The aim is to establish, by PBEsol calculations in GPAW, the pressure at which the lattice parameter a of FePdAs2Se2 (P2_1) equals 5.7857 Å to within 0.0060 Å. For this study, calculations are possible at 0, 2.5, 5, 7.5 and 10 GPa and at no other setting.

At 0 GPa the result is 5.8504 Å. Because pressure usually shortens the lattice parameters, a value that is too high points towards 2.5 GPa. That setting is run next and yields 5.8155 Å. On a linear estimate the target lies at roughly 4.6 GPa, so the next run was at 5 GPa. It gives 5.7834 Å. That lies within tolerance, and no further runs are needed.